Calculations with PBE+D3(BJ) in the unnamed plane-wave code, made for one candidate at a time, are used to identify which of 12 crystals that contain sulfur has a formation energy of -0.53 eV/atom, within 0.03 eV/atom.

Known from earlier calculations, the mean nearest-neighbour distance of the candidates is as follows.

```
candidate       structure  mean nearest-neighbour distance (Å)
VWS4                P-3m1                                 2.37
TaWTeS3              P3m1                                 2.49
WSeS                P-3m1                                 2.45
BiSbSe2S              R3m                                 2.81
Sn2Se3S             P-6m2                                 2.77
Ga2In2Se3S           P3m1                                 2.54
Al3Ga5Te2Se3S3       P3m1                                 2.45
HfWS4               P-3m1                                 2.48
AlGa3In4Se6S2        P3m1                                 2.54
Al4TeSe2S            P3m1                                 2.47
ZrPtSe2S2           P-3m1                                 2.53
Ta2SeS3              P3m1                                 2.49
```

For crystals that contain sulfur, earlier results indicate that the formation energy is mostly higher where the mean nearest-neighbour distance is larger. This trend guides the choice.

As a starting point, ZrPtSe2S2 is calculated, giving a formation energy of -0.95 eV/atom. Because the last result is too low, Sn2Se3S is chosen next for its larger mean nearest-neighbour distance, 2.77 Å. It yields -0.19 eV/atom. A smaller mean nearest-neighbour distance is needed after this high result, and Ga2In2Se3S, at 2.54 Å, is calculated next, giving -0.52 eV/atom. With this value inside the tolerance, the search is complete after three runs.